### The pressure at which CsKCr4As4 (C2/m) reaches a given lattice parameter a

Let us ask at what pressure the lattice parameter a of CsKCr4As4 (C2/m) equals 16.6793 Å, allowing a tolerance of 0.0300 Å. The answer comes from calculations with PBE, made in VASP 6.6.1. For this question the available settings are 0, 1, 2, 3 and 4 GPa, and the answer must be drawn from among them.

We begin at 0 GPa and obtain 16.8127 Å.

The value so far is too high. Since pressure usually shortens the lattice parameters, the next setting lies on the side that corrects this, and it is 2 GPa. It gives 16.5429 Å.

A linear estimate from the last two runs places the target near 1.0 GPa. We take the nearest available setting, 1 GPa, and obtain 16.6728 Å.

The result meets the target of 16.6793 Å within the tolerance, which ends the search after three runs.